Target ionisation energy for C (diamond): search over thickness of a hydrogen-capped film with (110) faces

Goal: an ionisation energy of 3.195 eV for C (diamond), within 0.020 eV, by varying the thickness of a hydrogen-capped film with (110) faces. All runs use LDA in GPAW. All calculations use structures relaxed earlier with r2SCAN. Only the settings 3.8, 8.8, 13.8 and 18.9 Å are available for runs.

The search starts at 3.8 Å with a result of 4.059 eV. The value from the first run, made at an end of the range, is too high. The settings left all lie on one side. The next run uses 8.8 Å and yields 3.317 eV. The last step went the right way but not far enough, so the next run is at 18.9 Å, further on. It gives 3.155 eV. The target is bracketed by 8.8 Å and 18.9 Å. A run at 13.8 Å, in between, gives 3.195 eV. That is close enough to 3.195 eV, and no further runs are made.